### Tuning the transverse strain of SiGe2 (P3m1) by strain along [11-20] under uniaxial stress

Calculations with PET-MAD-S 1.6 in UPET are used to find the strain along [11-20] under uniaxial stress at which SiGe2 (P3m1) attains a transverse strain of 0.333 %, to within 0.040 %. Runs can be carried out at -1.5, -0.75, +0.75 and +1.5 %, and at no other setting.

The first run, at +1.5 %, gives -0.382 %.

It is known that a crystal that is stretched in one direction usually shrinks across it. As the result so far is too low, the search moves to +0.75 %, where the value is -0.200 %.

A straight line through the last two runs reaches the target at about -1.45 %. The nearest available setting is -1.5 %, which gives 0.335 %.

This is within the tolerance, and the search ends after three runs.

The following table gives all runs in the order in which they were carried out.

```
strain (%)  transverse strain (%)
1.5                        -0.382
0.75                       -0.200
-1.5                        0.335
```